At what pressure does the density of TaN (rock salt) reach 15.45 g/cm³, within 0.03 g/cm³? Calculations with PBE in the unnamed plane-wave code answer this. Calculations can be run at -2, -1, 0, 0.3, 1.5, 3, 4.2, 5, 7.5 and 10 GPa and at no other settings.

The first calculation is done at 0 GPa. It gives 15.03 g/cm³. So far the result is too low. Since pressure raises the density, the search moves to 4.2 GPa. The value there is 15.21 g/cm³.

The last two points, joined by a straight line, meet the target at about 9.80 GPa. The closest setting on offer is 10 GPa. There the value is 15.46 g/cm³. This is within the tolerance of the target. The search ends.

The following table collects the runs discussed above, from first to last.

| pressure (GPa) | density (g/cm³) |
|---|---|
| 0 | 15.03 |
| 4.2 | 15.21 |
| 10 | 15.46 |